**Which of the crystals of space group P4/mmm has the desired mean nearest-neighbour distance?**

Among 9 crystals of space group P4/mmm, I looked for one with a mean nearest-neighbour distance of 2.83 Å (within 0.03 Å), calculating candidates one by one with PBEsol+D3(BJ) in SIESTA. The candidates and their known mean atomic masses are as follows.

| candidate | mean atomic mass (u) |
|---|---|
| K2LiBiCl6 | 51 |
| Cs2LiBiCl6 | 69 |
| Rb2LiBiCl6 | 60 |
| SrMgO2 | 36 |
| Na2BrCl | 40 |
| MgZnO2 | 30 |
| CaMgS2 | 32 |
| Ca2TeSe | 72 |
| LiGaO2 | 27 |

Earlier results for crystals of space group P4/mmm show that those with a higher mean atomic mass mostly also have a larger mean nearest-neighbour distance, and this is used to guide the choice of candidates. The calculation for CaMgS2, the first candidate, gives 2.69 Å. The value is too low. Moving to a higher mean atomic mass, the next candidate was Na2BrCl, with 40 u, and it gave 2.84 Å. The result agrees with 2.83 Å, which identifies this crystal as the one sought.